**ZrHfO4 (Pc): determination of the strain along [010] under uniaxial stress that yields a specified volume per atom**

The aim is to find the strain along [010] under uniaxial stress at which the volume per atom of ZrHfO4 (Pc) reaches 11.50 Å³, within 0.01 Å³. This is determined by calculations with MACE-MPA-0 in MACE. Calculations are available only at -2, -1, 0, +1 and +2 %.

An initial calculation at +2 % resulted in 11.65 Å³. Because stretching a crystal usually gives it more volume, a result that is too high indicates on which side the next setting lies. 0 % was therefore run, giving 11.54 Å³.

From a straight line through the last two points, the target is expected at approximately -0.7 %, so the nearest available setting, -1 %, was used next, giving 11.50 Å³. With this result inside the tolerance, the search was concluded after three runs.